The aim is to find which of 11 crystals that contain phosphorus has a volume per atom of 14.060 Å³, to within 0.400 Å³. The volume per atom is calculated for one candidate at a time with PBEsol in Quantum ESPRESSO.

Known values of mean atomic mass for the candidates are as follows.

| candidate | structure | mean atomic mass (u) |
|---|---|---|
| AlGa3SbPN2 | Cm | 52 |
| Li2AgPSe4 | I-42m | 59 |
| GaPO4 | C222_1 | 27 |
| Ga4Sb3P | P-43m | 84 |
| ScBP2 | Amm2 | 29 |
| CaGaCuP2 | I-4m2 | 47 |
| Rh4AsP | R-3m | 86 |
| Ga4InP5 | R3m | 55 |
| PNO | Cc | 20 |
| MnAsPO6 | P312 | 29 |
| GaTlP2 | R3m | 84 |

Candidates are picked using a trend seen in earlier results for crystals that contain phosphorus, where a higher mean atomic mass mostly goes with a larger volume per atom.

1. The first candidate is AlGa3SbPN2, with a volume per atom of 17.218 Å³.
2. As the result is too high, the search moves to a lower mean atomic mass, choosing ScBP2 (29 u). This gives 15.420 Å³.
3. Too high, so PNO is chosen next for its lower mean atomic mass of 20 u. Its result is 12.722 Å³.
4. Drawing a straight line through the two latest results gives a mean atomic mass of about 24 u. GaPO4, with 27 u, is the nearest of those remaining and gives 14.075 Å³.

With this result the crystal sought has been found, and the search ends.